Determination of the biaxial strain in the (100) plane at which GaCdPd10As2 (Pmmm) attains a specified mean nearest-neighbour distance

At what biaxial strain in the (100) plane does the mean nearest-neighbour distance of GaCdPd10As2 (Pmmm) reach 2.5701 Å, within 0.0003 Å? Calculations with r2SCAN in VASP 6.6.1 are used to answer this. The settings open to calculation are restricted to -1, -0.5, 0, +0.5 and +1 %.

The first calculation, at 0 %, yields 2.5692 Å. Given that stretching a crystal usually moves its atoms apart, a value that is too low points towards +1 %. The run at that setting gives 2.5711 Å. Linear estimation from the last two runs suggests +0.47 %. Taking the nearest available setting, +0.5 %, one obtains 2.5709 Å. Between the adjacent settings 0 % and +0.5 % the result passes through the target of 2.5701 Å, but neither value is within the tolerance. The best available is +0.5 %, at 2.5709 Å. By linear interpolation the target would be reached at about +0.26 %.

The complete sequence of runs is tabulated below.

| strain (%) | mean nearest-neighbour distance (Å) |
|---|---|
| 0 | 2.5692 |
| 1 | 2.5711 |
| 0.5 | 2.5709 |